**A hunt through crystals that contain cadmium for a given band gap**

The task: find, among 15 crystals that contain cadmium, a crystal whose band gap comes within 0.090 eV of 2.210 eV. SIESTA 5.4.2 computes one candidate after the other with LDA. We take the structures as relaxed with HSE06 and do not relax them again.

We already know the mean atomic mass for all candidates. Here are the values.

```json
[
  {"candidate": "AlCdNO (Pmc2_1)", "mean atomic mass (u)": 42.3},
  {"candidate": "CdSnO3 (R-3)", "mean atomic mass (u)": 55.8},
  {"candidate": "CdPbO3 (R-3)", "mean atomic mass (u)": 73.5},
  {"candidate": "CdSe (P6_222)", "mean atomic mass (u)": 95.7},
  {"candidate": "Zn2CdSe3 (I2_12_12_1)", "mean atomic mass (u)": 80.0},
  {"candidate": "Mg2CdSe3 (Cc)", "mean atomic mass (u)": 66.3},
  {"candidate": "CdSiO3 (R-3)", "mean atomic mass (u)": 37.7},
  {"candidate": "ZnGa2CdCu2S6 (P1)", "mean atomic mass (u)": 53.1},
  {"candidate": "CdPb4Te5 (C2/m)", "mean atomic mass (u)": 157.9},
  {"candidate": "ZnCd5Se6 (C2)", "mean atomic mass (u)": 91.8},
  {"candidate": "AlCdAgTe3 (Cm)", "mean atomic mass (u)": 105.0},
  {"candidate": "Sc2CdO4 (R3m)", "mean atomic mass (u)": 38.0},
  {"candidate": "ZnCdCu4Sn2S8 (C2)", "mean atomic mass (u)": 57.9},
  {"candidate": "Zn2Cd2SeS3 (R3m)", "mean atomic mass (u)": 66.3},
  {"candidate": "CdCu2SiTe4 (I-42m)", "mean atomic mass (u)": 97.2}
]
```

Earlier results for crystals that contain cadmium show that those with a higher mean atomic mass mostly have a smaller band gap. This trend guides the choice of candidates.

1. We begin with CdPbO3, which gives 0.000 eV.
2. That is too low, so we pick a crystal with a lower mean atomic mass: CdSiO3, with 37.7 u. It gives 2.371 eV.
3. On a straight line, the target sits at a mean atomic mass around 40.1 u. We pick Sc2CdO4, whose mean atomic mass of 38.0 u comes closest, and obtain 2.203 eV.

With that, the search finds its crystal and ends.